Which of 10 crystals that contain germanium has a band gap of 0.83 eV, within 0.03 eV, is settled here by calculating the candidates one after another with PBE in GPAW. The following table gives the known mean atomic mass of every candidate.

```
candidate           mean atomic mass (u)
ZrGeO4 (Pmmm)                      37.98
Si3Ge (Cmcm)                       39.22
In2Cd3GeO8 (Cm)                    54.82
GeSb2S4 (I-4m2)                    63.48
PtGe (NiAs type)                  133.86
LuCo2SiGe (I4mm)                   78.71
MgGeO2 (Cmc2_1)                    32.23
Ge7Sn (Cm)                         78.39
Si5Ge3 (C2/c)                      44.79
Ge2Sn4Te5Se (P3m1)                111.42
```

As earlier results for crystals that contain germanium show, those with a higher mean atomic mass tend to have a smaller band gap, which serves as a guide in choosing candidates.

First, GeSb2S4 is calculated, giving a band gap of 0.00 eV.

To bring the value up, the next candidate is MgGeO2, whose mean atomic mass is lower at 32.23 u. The result is 1.83 eV.

The last two results, joined by a straight line, point to a mean atomic mass of about 49.31 u. With 44.79 u, Si5Ge3 comes closest of the remaining candidates. Its result is 0.59 eV.

According to a linear estimate from the last two results, the target lies at a mean atomic mass of about 42.36 u. Among those left, Si3Ge is nearest (39.22 u) and gives 0.49 eV.

The result for Si3Ge moved away from the target, against the rule of thumb, so mean atomic mass is not all that counts. The search continues. Since the value is too low, a crystal with a lower mean atomic mass is chosen next. This is ZrGeO4, with 37.98 u, and it gives 0.82 eV.

Here the tolerance is met, and this crystal is the one that was looked for.